**Screening of crystals of space group P-31m by Debye temperature**

The aim was to find which of 8 crystals of space group P-31m had a Debye temperature of 472.25 K, within 5.00 K. The Debye temperature was calculated with r2SCAN in the unnamed code for one candidate at a time.

The table below gives the known mean atomic mass of each candidate.

```json
[
  {"candidate": "Cr2N", "mean atomic mass (u)": 39.3},
  {"candidate": "Mn2ZnO6", "mean atomic mass (u)": 30.1},
  {"candidate": "W2N", "mean atomic mass (u)": 127.2},
  {"candidate": "Mn2FeP6C6", "mean atomic mass (u)": 28.2},
  {"candidate": "Mo2N", "mean atomic mass (u)": 68.6},
  {"candidate": "Ni2Rh7", "mean atomic mass (u)": 93.1},
  {"candidate": "Ni2Ir7", "mean atomic mass (u)": 162.5},
  {"candidate": "Mn2FeC6N6", "mean atomic mass (u)": 21.5}
]
```

For crystals of space group P-31m, previous results indicated that the mean atomic mass and the Debye temperature mostly moved in opposite directions, those with a higher mean atomic mass having a lower Debye temperature. This informed the selection.

1. The first candidate was Ni2Ir7, whose Debye temperature came out as 423.40 K.
2. As the value fell short of the target, the next candidate was W2N, whose mean atomic mass was lower at 127.2 u. The result was 398.32 K.
3. Against the expected tendency, W2N gave a value further from the target, so the mean atomic mass could not account for everything. To raise the result, a candidate with a lower mean atomic mass was selected, namely Ni2Rh7 (93.1 u). It gave 474.77 K.

This result identified the crystal that had been sought, after three runs.